To find an effective hole mass of 0.164 mₑ, within 0.030 mₑ, among 12 crystals of four elements, I ran WC calculations in GPAW for one candidate after another. These values refer to structures relaxed beforehand with PBEsol.

For each candidate, the band gap from earlier calculations is as follows.

| candidate | structure | band gap (eV) |
|---|---|---|
| Y2ScAlO6 | R-3 | 4.38 |
| Al3GaB2As6 | P31m | 0.54 |
| Al2GaP2N | I-4m2 | 0.39 |
| Al2GaIn2P5 | Cm | 1.40 |
| LiIn2AgS4 | I-4 | 1.22 |
| NaCdHBr2 | Pmmm | 1.45 |
| MgZn2CdO4 | Pm | 0.75 |
| ZrGeSn2O8 | Pm | 1.40 |
| VPb2BiO6 | Amm2 | 1.23 |
| LiIn2AgTe4 | I-4 | 0.79 |
| AlGaB2N4 | Cm | 3.96 |
| Zn2Cd4Te3S3 | C2 | 0.54 |

For crystals of four elements, previous results indicate that the band gap and the effective hole mass tend to rise together: where the band gap is larger, the effective hole mass is mostly larger as well. This informs the order of candidates. Starting with LiIn2AgTe4, the result is 0.228 mₑ. The value is too high. Moving to a smaller band gap, the next candidate was Zn2Cd4Te3S3, with 0.54 eV, and it gave 0.178 mₑ. This crystal is accordingly the one that was being looked for, and no further candidates need to be examined.